Finding the strain along [001] under uniaxial stress that gives TiMoSi2 (P2_1/m) a set density of states near the Fermi level

The density of states near the Fermi level of TiMoSi2 (P2_1/m) depends on the strain along [001] under uniaxial stress. We look for the setting that gives 0.420 states/eV per atom, within 0.006 states/eV per atom. Each run uses PBE in SIESTA 5.4.2. We take the structures as relaxed with PBEsol. We can run the calculation only at -3.6, -2.4, -1.2 and 0 %.

At 0 % the calculation gives 0.538 states/eV per atom. The first run used a setting at one end of the range and gave a value that is too high. Only settings on one side remain. The next run therefore uses -2.4 %, which gives 0.448 states/eV per atom. The last two runs give a linear estimate of about -3.1 %. We choose -3.6 %, the closest setting, and find 0.420 states/eV per atom. We are within the tolerance now, and the search stops after three runs.

The table lists every run above in the order it was made.

| strain (%) | DOS within 0.2 eV of the Fermi level (states/eV per atom) |
|---|---|
| 0 | 0.538 |
| -2.4 | 0.448 |
| -3.6 | 0.420 |